## Searching crystals of space group R-3 for a target formation energy

Among 11 crystals of space group R-3, one with a formation energy of -2.323 eV/atom to within 0.100 eV/atom is sought. Each candidate in turn is calculated with r2SCAN in VASP. Previous calculations provide the volume per atom for all candidates.

```
candidate	volume per atom (Å³)
La2YAlO6	13.04
LaMnO3	12.02
NbAl10Mo	15.53
TiNbAl10	15.95
LaScB2S6	22.04
Mn3MoO6	11.56
ScInB2S6	19.43
TlAsF6	14.90
La2ScAlO6	12.08
TiNiO3	10.03
TiMnO3	10.78
```

Previous results for crystals of space group R-3 show volume per atom and formation energy rising mostly together, those with a larger volume per atom having a higher formation energy. This guides the selection.

For TiMnO3, the first candidate, the calculated formation energy is -2.877 eV/atom. This is too low, so a crystal with a larger volume per atom comes next: La2ScAlO6, with a volume per atom of 12.08 Å³. It gives -3.765 eV/atom. Contrary to the rule of thumb, the result for La2ScAlO6 moved away from the target. The volume per atom does not settle the matter, so further candidates follow. To raise the value, a crystal with a larger volume per atom is needed. TiNbAl10, with 15.95 Å³, gives -0.242 eV/atom. A straight line through the last two results puts the target at a volume per atom of about 13.66 Å³. Among the crystals left, La2YAlO6 comes nearest, with 13.04 Å³, and it gives -3.684 eV/atom. The last two results, joined by a straight line, point to a volume per atom of about 14.19 Å³. The next candidate is TlAsF6, whose volume per atom of 14.90 Å³ comes closest, and it gives -2.336 eV/atom. The value matches -2.323 eV/atom within the tolerance, so this is the crystal sought.